# Tuning the biaxial strain in the (001) plane to reach a chosen band gap in Ba5In4Te4S7 (Imm2)

Take Ba5In4Te4S7 (Imm2). We change its biaxial strain in the (001) plane until the band gap is 1.18 eV, within 0.02 eV. The calculations are PBEsol, done in Quantum ESPRESSO. Nothing between the listed points is computed. The available settings are -1, 0, +1 and +2 %.

First try: -1 %. That gives 1.32 eV.

With the extreme setting yielding an excessive value in the first run, the remaining candidates all lie on a single side. The subsequent calculation at +1 % returns 1.07 eV.

Draw a straight line through the last two runs. It hits the target at about +0.1 %. The nearest setting we can use is 0 %, and it gives 1.19 eV.

This is close enough to 1.18 eV. We are done, after three runs.